The task is to find the share of P replaced by Sb that brings the formation energy of ZnGeP2 (I-42d) to -0.0417 eV/atom, within 0.0070 eV/atom. Each run is a calculation with PET-OMat-S in UPET. Only the settings 0, 25, 50, 75 and 100 % can be computed. Values between them are not available.

The first setting is 25 %. It gives -0.1330 eV/atom. The value is below the target. The direction to move is not yet known, so we try 50 %. The result is -0.0545 eV/atom.

The value approached the target without reaching it. We therefore go on to 100 %, which yields -0.0034 eV/atom. Since the target falls between the values at 50 % and 100 %, the next setting is 75 %. It yields -0.0372 eV/atom. The target of -0.0417 eV/atom is thus met. The search required four runs.